Finding the biaxial strain in the (110) plane at which HfO2 (P4_2/nmc) reaches a given volume per atom

Calculations with PET-OMat-S in UPET are used to find a biaxial strain in the (110) plane for HfO2 (P4_2/nmc). At that setting, the volume per atom should equal 11.6 Å³ within 0.1 Å³. The choice of setting is limited. A run can be made at -1.5, 0, +1.5 and +3 % only.

At 0 %, the starting point, the value is 11.2 Å³. The current value is too low. We recall that stretching a crystal usually gives it more volume. This points to +3 % as the next setting, and the calculation gives 11.8 Å³.

The last two runs define a straight line. It meets the target at roughly +2.0 %. The closest setting available is +1.5 %, with a result of 11.5 Å³. The target of 11.6 Å³ is thus met. The search required three runs.

The table below lists all runs described above, in the order in which they were made.

| strain (%) | volume per atom (Å³) |
|---|---|
| 0 | 11.2 |
| 3 | 11.8 |
| 1.5 | 11.5 |